The question is at which strain along [100] under uniaxial stress the transverse strain of SiGe (Cm) reaches -0.60 %, within 0.07 %. We answer it with Tersoff calculations in LAMMPS. We can only run the calculation at a fixed set of settings, namely -3, -1.5, +1.5 and +3 %.

Our first setting is -1.5 %, and it gives 0.35 %. The current value is too high. It is known that a crystal that is stretched in one direction usually shrinks across it. Following that, the next setting is +1.5 %, with a result of -0.33 %. A linear estimate from the last two points puts the target near +2.7 %. So we go to +3 %, the closest available setting, and get -0.64 %. That is within the tolerance, so the search ends here, after three runs.

Putting it all together, this table shows each run in the sequence we did them.

```
strain (%)	transverse strain (%)
-1.5	0.35
1.5	-0.33
3	-0.64
```